The aim is to find the strain along [11-20] under uniaxial stress at which the volume per atom of HfSnSe2S2 (P3m1) reaches 24.13 Å³, within 0.02 Å³. Calculations with r2SCAN+D3(BJ) in the unnamed plane-wave code are used to answer this. The choice is limited to -2.25, -1.5, -0.75 and 0 %, because runs were possible only at these settings.

The first run, at 0 %, gives 24.41 Å³.
Up to this point the value was too high. It is known that stretching a crystal usually gives it more volume, so the search moved to −0.75 % and obtained 24.32 Å³.
A linear estimate from the last two runs puts the target at about −2.33 %, so the next run is at −2.25 %, the nearest setting available. It gives 24.09 Å³.
With the target between the values at −2.25 % and −0.75 %, the next setting is −1.5 %, which gives 24.20 Å³.
The target of 24.13 Å³ lies between the results for −2.25 % and −1.5 %, which are neighbours among the available settings. Neither result is within the tolerance, so the search found no matching setting. The nearest is −2.25 % at 24.09 Å³, and linear interpolation puts the target at about −1.98 %.

All of these runs are collected in the following table in the order they were carried out.

```
strain (%)  volume per atom (Å³)
0                          24.41
−0.75                      24.32
−2.25                      24.09
−1.5                       24.20
```